### Which pressure gives Ca2ScNbO6 (P4/mmm) the wanted lattice parameter a?

The question here is at which pressure the lattice parameter a of Ca2ScNbO6 (P4/mmm) reaches 3.979 Å, within 0.002 Å. Calculations with PBEsol in Quantum ESPRESSO 7.5 answer it. Keep in mind that we can only run the calculations at 0, 1.5, 3 and 4.5 GPa, so the answer has to be one of those settings.

A first run at 0 GPa gives 3.984 Å. The current result is too high, and pressure usually shortens the lattice parameters. Putting those two together, the next setting to try was 3 GPa. It gave 3.963 Å. Between 0 GPa and 3 GPa lies the target, and 1.5 GPa lies between them as well. At 1.5 GPa the value is 3.973 Å. No setting hits the target. The results for 0 GPa and 1.5 GPa, which are neighbours in the range, bracket 3.979 Å, but neither is within the tolerance. The closer of the two is 0 GPa, at 3.984 Å. A straight line between them reaches 3.979 Å at about 0.7 GPa.